## Finding the pressure at which ZrHfSe4 (P-4m2) reaches a chosen mean nearest-neighbour distance

Suppose we need ZrHfSe4 (P-4m2) with a mean nearest-neighbour distance of 2.634 Å, within 0.001 Å. Which pressure achieves this? Calculations with PET-OMAD-S in UPET 0.3.1 will tell. Calculations are available only at the following settings: 0, 1, 2 and 3 GPa.

Starting at 0 GPa, the calculation yields 2.647 Å.

The value so far is too high. Because pressure usually brings the atoms closer together, the next setting should lie on the side this indicates, so we try 1 GPa. It gives 2.643 Å.

Next, a straight line through the two latest points suggests about 3.2 GPa. The nearest available choice, 3 GPa, yields 2.635 Å.

Since this result is within the tolerance of the target, no further run is needed.

Each run described so far appears in the following table, in order of execution.

```json
[
  {"pressure (GPa)": 0, "mean nearest-neighbour distance (Å)": 2.647},
  {"pressure (GPa)": 1, "mean nearest-neighbour distance (Å)": 2.643},
  {"pressure (GPa)": 3, "mean nearest-neighbour distance (Å)": 2.635}
]
```